We have 12 crystals of space group P6/mmm and want one with a volume per atom of 10.392 Å³, within 0.400 Å³. The volume per atom is calculated for one candidate at a time, with LAK using VASP 6.6.1.

We start from the mean atomic mass, which is known for all candidates. It is listed here:

\begin{tabular}{lr}
\hline
candidate & mean atomic mass (u) \\
\hline
ZrB2 & 38 \\
HfNbB4 & 52 \\
TiTaB4 & 45 \\
Hf4Al3 & 114 \\
CoSn & 89 \\
TiNbB4 & 31 \\
WO3 & 58 \\
ScB2 & 22 \\
MgB2 & 15 \\
ScNbB4 & 30 \\
LaPd5 & 112 \\
ZrNbB4 & 38 \\
\hline
\end{tabular}

In earlier results for crystals of space group P6/mmm, the mean atomic mass and the volume per atom have mostly risen together, so that a higher mean atomic mass usually means a larger volume per atom. We follow this pattern when choosing the next candidate.

The search starts with LaPd5, which gives 19.985 Å³. This is above the target. A lower mean atomic mass should help. ZrB2 has a mean atomic mass of 38 u, and its result is 10.461 Å³. With this result the search ends: this crystal is the one that was looked for.